This study searches 11 crystals that contain phosphorus for a shortest interatomic distance of 2.553 Å within 0.020 Å. Each candidate is evaluated in turn with PBE as implemented in the unnamed code. The mean atomic mass, already known for every candidate, is listed below.

```
candidate     structure  mean atomic mass (u)
MoP           CsCl type                    63
BiP         zinc blende                   120
ZnSiP2     chalcopyrite                    39
NbP              I4_1md                    62
InP         zinc blende                    73
BaP3               C2/m                    58
GaP         zinc blende                    50
ZnSnP2     chalcopyrite                    62
BP               P6_422                    21
Si3P4             I-43d                    30
AlP              P6_422                    29
```

Among crystals that contain phosphorus, previous calculations show that a higher mean atomic mass generally accompanies a larger shortest interatomic distance. The selection is informed by this correlation. The initial calculation, for BP, returns a shortest interatomic distance of 2.012 Å. The result is below the target, so InP, with a higher mean atomic mass of 73 u, is calculated next and gives 2.581 Å. A straight line through the last two results places the target at a mean atomic mass of about 70 u. Of the remaining candidates, MoP (63 u) comes closest and gives 2.601 Å. Contrary to expectation, MoP takes the result further from the target. The mean atomic mass is thus not all that matters, and the search proceeds. With the value too high, a lower mean atomic mass is sought, and BaP3 (58 u) is selected. It returns 2.201 Å. With the value too low, a higher mean atomic mass is sought, and NbP (62 u) is selected. It returns 2.542 Å. Agreement with 2.553 Å is achieved within the tolerance, identifying this crystal as the one sought.